### Crystals that contain arsenic: selection by minimum optical phonon frequency

The search covers 10 crystals that contain arsenic and seeks a minimum optical phonon frequency of 90.7 cm⁻¹, within 2.0 cm⁻¹. Each step is one r2SCAN calculation in VASP 6.6.1.

Each candidate's bulk modulus, as found in earlier calculations, is given in the table.

\begin{tabular}{lrr}
\hline
candidate & structure & bulk modulus (GPa) \\
\hline
AlInSbAs & P3m1 & 56.5 \\
Al4As3P & Pmm2 & 80.1 \\
Al3SbAsP & Imm2 & 72.3 \\
Si3As4 & P-43m & 66.1 \\
RuSbAs & Pmn2\_1 & 143.0 \\
AlInAs2 & P-4m2 & 67.3 \\
In4AsP3 & P-43m & 65.5 \\
Sr3As2 & Fdd2 & 30.4 \\
SrCd2As2 & P-3m1 & 53.3 \\
Al4SbAs2P & P-42m & 73.0 \\
\hline
\end{tabular}

For crystals that contain arsenic, a higher bulk modulus has mostly gone with a higher minimum optical phonon frequency in earlier results, and the choice follows this.

The search starts with AlInAs2, which gives 77.2 cm⁻¹.

The result is below the target. A higher bulk modulus is needed, so Al4As3P (80.1 GPa) comes next and gives 91.6 cm⁻¹.

This matches the target of 90.7 cm⁻¹, so this crystal is the one sought. The search ends after two runs.